### Finding the pressure that gives CaO (rock salt) a chosen volume per atom

Calculations with PBE in the unnamed code are used to find out at which pressure the volume per atom of CaO (rock salt) equals 13.97 Å³, within 0.05 Å³. Only the following settings are available for runs: -2, -1, 0, 0.9, 2.1, 4.5, 9, 15 and 30 GPa.

A first calculation at −2 GPa yields 14.37 Å³. The value so far is too high. Since pressure lowers the volume per atom, the next setting should be 0.9 GPa. The run at 0.9 GPa gives 13.97 Å³. This result is close enough to the target of 13.97 Å³, and we stop here after two runs.